To find the pressure that brings the band gap of Na2GaCoO4 (P-3m1) to 1.16 eV within 0.01 eV, runs with PBE in Quantum ESPRESSO 7.5 are made at several settings. Runs could be performed at 0, 5, 10, 15 and 20 GPa and at no other settings.

To begin with, a run at 0 GPa gives 1.09 eV. With the first run placed at the extreme end of the range and its result too low, the search could only move in one direction. 10 GPa was therefore tried next, giving 1.22 eV.

Drawing a straight line through the last two results puts the target near 5.4 GPa, so the next run is at 5 GPa, the closest setting available. It gives 1.16 eV. Since this is within the tolerance of the target value, the search was complete after three runs.

All of the runs just described appear in the table below, arranged in the order they were performed.

| pressure (GPa) | band gap (eV) |
|---|---|
| 0 | 1.09 |
| 10 | 1.22 |
| 5 | 1.16 |